Which of 9 crystals of three elements has a volume per atom of 15.6 Å³, to within 0.3 Å³? We calculate the volume per atom one candidate at a time with PBEsol in VASP. The known mean atomic mass of each candidate is given in the following table.

| candidate | mean atomic mass (u) |
|---|---|
| ScAl2In (P4/mmm) | 53.4 |
| TiCrH (Amm2) | 33.6 |
| Ti3Ta2Al11 (P4mm) | 50.1 |
| LaFe2Pb2 (I4/mmm) | 133.0 |
| Mg3CdH8 (Cmmm) | 16.1 |
| Fe3CoPd3 (I4mm) | 78.0 |
| Cu4BiAs (P4mm) | 89.7 |
| Mn5CdSe (P4/mmm) | 66.6 |
| YGa3O6 (R3) | 39.4 |

The choice is guided by a trend seen in earlier results for crystals of three elements: a higher mean atomic mass mostly means a larger volume per atom. Our first choice is LaFe2Pb2, with a result of 22.4 Å³. The result is above the target. Next is Fe3CoPd3, with a lower mean atomic mass of 78.0 u, which gives 12.8 Å³. Linear estimation from the last two results points to a mean atomic mass of about 94.0 u. Next is Cu4BiAs, closest at 89.7 u, giving 15.5 Å³. The search ends here, since this crystal is the one sought.